Calculations with CHGNet 0.3.0 in the chgnet package are used to find the share of O replaced by P at which the lattice parameter c of TaInO4 (P2/c) matches 5.329 Å, with a tolerance of 0.010 Å. Runs were possible at 0, 3.12, 6.25 and 12.5 % only, and the discussion below is confined to these settings.

As a starting point, the calculation at 3.12 % gives 5.294 Å.

The result is too low. Since one run alone does not indicate the direction in which to proceed, a further calculation follows at 6.25 %, which yields 5.360 Å. It follows that none of the available settings satisfies the criterion. The target of 5.329 Å lies between the values obtained at 3.12 % and 6.25 %, two neighbouring settings, but each deviates by more than the tolerance. The smaller deviation belongs to 6.25 %, at 5.360 Å. By linear interpolation, the target would be reached at approximately 4.8 %.